Which of the 11 crystals with the fcc structure has a Drude plasma energy of 6.71 eV, within 0.20 eV? To answer this, candidates were calculated one after another with LDA in Elk. All calculations were carried out on structures relaxed beforehand with PBEsol. For reference, the previously calculated Fermi velocity of each candidate is given in the table.

```
candidate  mean Fermi velocity (×10⁵ m/s)
Ag                                  14.17
Cu                                  10.96
Y                                    3.65
Al                                  15.05
Li                                   7.81
Au                                  13.31
Hf                                   4.83
Ti                                   3.59
Ca                                   3.44
Pt                                   4.33
Re                                   7.45
```

For crystals with the fcc structure, previous calculations indicate that those with a higher Fermi velocity mostly also have a higher Drude plasma energy, and the next candidate was chosen on this basis.

Y was calculated first, with a Drude plasma energy of 4.42 eV. To raise the value, a candidate with a higher Fermi velocity was selected. Re, with 7.45 ×10⁵ m/s, gave 9.80 eV. A straight line through the last two results places the target at a Fermi velocity of about 5.27 ×10⁵ m/s. Of the remaining candidates, Hf (4.83 ×10⁵ m/s) comes closest, and it gave 6.69 eV. As the value lies within the tolerance, this is the crystal sought, found after three runs.